Finding the pressure that gives ZrAl2PbO6 (P4/mmm) a set mean nearest-neighbour distance

We want the pressure at which the mean nearest-neighbour distance of ZrAl2PbO6 (P4/mmm) reaches 1.9536 Å, within 0.0020 Å. PET-OMAD-S calculations in UPET 0.3.1 answer this. The runs exist for 0, 4, 8, 12 and 16 GPa, and for no other settings.

Run one uses 0 GPa and yields 1.9851 Å. Physics points the way here: pressure usually brings the atoms closer together. With the value too high, we pick 8 GPa. The result is 1.9636 Å. We draw a straight line through the last two results. It hits the target near 11.7 GPa. We run at 12 GPa, the closest setting, and get 1.9540 Å. This meets the target of 1.9536 Å. The search ends.